Calculations with PBEsol in VASP are used to establish the pressure that gives Sr2ZrTiO6 (P4mm) a volume per atom of 13.10 Å³, to within 0.02 Å³. Calculations are available only at the settings 0, 2, 4 and 6 GPa.

The first run, at 2 GPa, gives 12.93 Å³.

So far the value is too low. It is known that pressure lowers the volume per atom, and the search is therefore moved to 0 GPa, where 13.10 Å³ results.

The result agrees with the target, 13.10 Å³, to within the tolerance. The search is therefore stopped.